I wanted one of 13 crystals of space group P4/mmm with a mean nearest-neighbour distance of 2.7012 Å, within 0.0200 Å. The candidates were calculated one by one with r2SCAN in GPAW. These are the candidates, along with their mean atomic mass, which is already known:

```
candidate,mean atomic mass (u)
CsSnI2Br,117.1
TiNb2Ru3,89.5
BaSrTi2O6,41.7
Ti3Ga,53.3
CsZn4Bi2As,110.9
TiRh,75.4
CdPt,153.7
KNaH2,16.0
Cd2TeSe,107.8
Cs2CdPbBr6,106.5
HgPbSeS,129.7
Ta3Ge5,113.2
InTl2Bi3,191.8
```

The earlier results for crystals of space group P4/mmm point to a trend: a higher mean atomic mass mostly goes along with a larger mean nearest-neighbour distance. That's what guides the choice here.

The first candidate is CsZn4Bi2As, and its mean nearest-neighbour distance comes out at 2.8630 Å. That's above the target. Next is TiNb2Ru3, whose mean atomic mass is lower at 89.5 u, and it gives 2.6958 Å. This crystal fits 2.7012 Å, which means the search is over after two runs.